We look for the strain along [0001] under uniaxial stress that brings the band gap of Si3Sn (R3m) to 0.16 eV, allowing a tolerance of 0.01 eV. The calculations use SCAN in VASP. Since calculations could be done at -3, -1.5, 0, +1.5 and +3 % only, the question must be answered among these values.

The first run, at 0 %, gives 0.32 eV. This is too high, and a single run does not tell us which way to move, so a second run is made at -1.5 %. It gives 0.37 eV. This went the wrong way, and the next run is therefore at +3 %, on the opposite side, giving 0.16 eV. That is close enough to 0.16 eV, and the search stops after three runs.